The question is which of 11 crystals of space group P3_221 has a volume per atom of 25.67 Å³, to within 0.70 Å³. The volume per atom is calculated for one candidate at a time with PET-OMat-S+D3(BJ) in UPET 0.3.1.

For guidance, the known mean atomic mass of each candidate:

\begin{tabular}{lr}
\hline
candidate & mean atomic mass (u) \\
\hline
SiO2 & 20.03 \\
HgTe & 164.09 \\
TiO2 & 26.62 \\
TeSe & 103.29 \\
Se & 78.97 \\
Te & 127.60 \\
HgSe & 139.78 \\
GeO2 & 34.88 \\
S & 32.06 \\
SnO2 & 50.24 \\
HgO & 108.29 \\
\hline
\end{tabular}

Previous results suggest that, for crystals of space group P3_221, the volume per atom is mostly larger where the mean atomic mass is higher. Candidates are picked with this in mind.

First up is Te, which gives 32.74 Å³. Above target, hence a candidate with a lower mean atomic mass: Se, with 78.97 u, giving 25.29 Å³. This is the crystal we were looking for, so the search stops here.